For PbSe (single layer), we vary the biaxial strain in its plane and calculate the maximum zone-centre phonon frequency without LO shift with PBEsol in GPAW until it meets 178.92 cm⁻¹, within 0.80 cm⁻¹. The available runs cover -2, -1, 0, +1 and +2 % and no other settings.

Starting at 0 %, the calculation gives 172.14 cm⁻¹. The first result falls short of the target, but one point does not fix the direction. A run at +2 % gives 179.03 cm⁻¹. This value falls within the tolerance, and the search concludes. Between the runs, exactly 178.92 cm⁻¹ corresponds to about +1.97 % by interpolation.